Which of 11 crystals that contain magnesium has an elastic constant C13 of 103.07 GPa, within 2.00 GPa? The elastic constant C13 is calculated one candidate at a time with PET-OMat-S in UPET.

The following table gives the volume per atom of every candidate. The values come from earlier calculations.

```
candidate   structure  volume per atom (Å³)
Mg3Cu3SeS5       P3m1                20.927
CaMgSi2Ge2        R3m                21.683
Mg2In3Ag3       P-6m2                21.028
CaMg2P2         P-3m1                21.784
Mg2ZnCdO4        P3m1                13.395
MgZnCd2Se4        I-4                27.449
Mg3Cd3TeS5       P3m1                26.086
MgCu2          P6/mmm                14.466
MgAlInO4          R3m                11.530
MgVP2        P6_3/mmc                16.108
MgZn2Se2S       P-3m1                19.006
```

Earlier data on crystals that contain magnesium show a trend. A larger volume per atom mostly comes with a lower elastic constant C13.

First candidate: MgVP2. Result: 80.72 GPa.

To bring the value up, a crystal with a smaller volume per atom is chosen. This is MgAlInO4 (11.530 Å³), which gives 104.08 GPa.

This is the crystal sought. The search ends after two runs.